**Adjustment of biaxial strain in the (0001) plane toward a set volume per atom for AlGaCu2O4 (P-3m1)**

The volume per atom of AlGaCu2O4 (P-3m1) was to be brought to 10.78 Å³, within 0.03 Å³, by choosing the biaxial strain in the (0001) plane. Each run used PBEsol in GPAW 26.7.0. Runs were possible only at 0, +1, +2 and +3 %.

Run 1 was made at 0 % and gave 10.60 Å³. It is known that stretching a crystal usually gives it more volume. Because the current value was too low, +2 % was chosen next. It gave 10.94 Å³.

A linear estimate from the last two runs put the target near +1.1 %. The run at +1 %, the closest setting available, gave 10.77 Å³. The search stopped at +1 %, where the result of 10.77 Å³ met the target.